# Which of the crystals that contain lithium has the density we are after?

In this example we search 13 crystals that contain lithium for one with a density of 4.944 g/cm³, within 0.100 g/cm³. Each candidate's density is calculated in turn with PBE in VASP 6.6.1.

We can make use of the mean atomic mass, which is known for every candidate and given in this table.

```json
[
  {"candidate": "Na2LiBi3S6", "structure": "P2/m", "mean atomic mass (u)": 72.7},
  {"candidate": "K5LiF6", "structure": "P-3m1", "mean atomic mass (u)": 26.4},
  {"candidate": "Li4CdPdPb2", "structure": "R3m", "mean atomic mass (u)": 82.6},
  {"candidate": "LiRhO2", "structure": "R-3m", "mean atomic mass (u)": 35.5},
  {"candidate": "Li2ZrF6", "structure": "P-31m", "mean atomic mass (u)": 24.3},
  {"candidate": "SrLi3InTe4", "structure": "P-43m", "mean atomic mass (u)": 81.5},
  {"candidate": "LiI", "structure": "wurtzite", "mean atomic mass (u)": 66.9},
  {"candidate": "LiAsF6", "structure": "R-3", "mean atomic mass (u)": 24.5},
  {"candidate": "CaLiF3", "structure": "Cmcm", "mean atomic mass (u)": 20.8},
  {"candidate": "Li6ZnCl8", "structure": "Fm-3m", "mean atomic mass (u)": 26.0},
  {"candidate": "Li3BiO4", "structure": "Pmn2_1", "mean atomic mass (u)": 36.7},
  {"candidate": "Li2NbVO6", "structure": "R-3", "mean atomic mass (u)": 25.4},
  {"candidate": "LiSbSe2", "structure": "Cm", "mean atomic mass (u)": 71.7}
]
```

In earlier results for crystals that contain lithium, the mean atomic mass and the density mostly rise together, with a higher mean atomic mass going with a higher density. This tells us which candidate to pick.

We begin with Li2NbVO6, which gives a density of 4.173 g/cm³. That is too low, so we pick a crystal with a higher mean atomic mass: Li3BiO4, whose mean atomic mass is 36.7 u. It gives 4.928 g/cm³. That falls within the tolerance, so the search among the crystals is complete.